Adjusting biaxial strain in the (001) plane to reach a set density for Si2GeSn3N8 (Pm)

For Si2GeSn3N8 (Pm), the biaxial strain in the (001) plane giving a density of 5.29 g/cm³ within 0.01 g/cm³ is sought by calculation (PET-MAD-S 1.6, UPET). Settings that can be run are limited to -3.6, -2.4, -1.2 and 0 %.

First run at -2.4 %: 5.46 g/cm³.

The value is too high. Stretching a crystal usually lowers its density, so the search moves to 0 %, which gives 5.29 g/cm³.

The target was 5.29 g/cm³, and this result is within tolerance. Done.